# Tuning the transverse strain of WMoO4 (P-6m2) by strain along [1-100] under uniaxial stress

The question here is the strain along [1-100] under uniaxial stress at which the transverse strain of WMoO4 (P-6m2) comes to −0.12 %, within 0.02 %. It is answered by calculations with PBE+D3(BJ) in VASP. Calculations can be done at -1, -0.5, +0.5 and +1 % and at no other setting.

At +1 %, the first run gives −0.22 %. It is known that a crystal that is stretched in one direction usually shrinks across it. With the current value too low, the search continues at −0.5 %, which yields 0.12 %. A linear estimate from the last two runs puts the target at about +0.56 %. The nearest available setting, +0.5 %, gives −0.11 %. With this value the target of −0.12 % is met, and no further run is needed.